# SrSi (Cmcm): work function against thickness of a film with (001) faces

Target: work function of SrSi (Cmcm) equal to 2.851 eV ± 0.007 eV, varying the thickness of a film with (001) faces. Method: PBE, run in GPAW. Only the settings 6.1, 8.1, 10.1 and 12.1 Å can be computed.

The first run, at 10.1 Å, gives 2.893 eV. This is too high. A single run does not show the direction of change, so a second run is made at 6.1 Å, giving 3.000 eV. The value moved away from the target. The setting is therefore changed in the opposite direction, to 12.1 Å, giving 2.850 eV. The deviation from 2.851 eV is within the tolerance. The search is complete after three runs.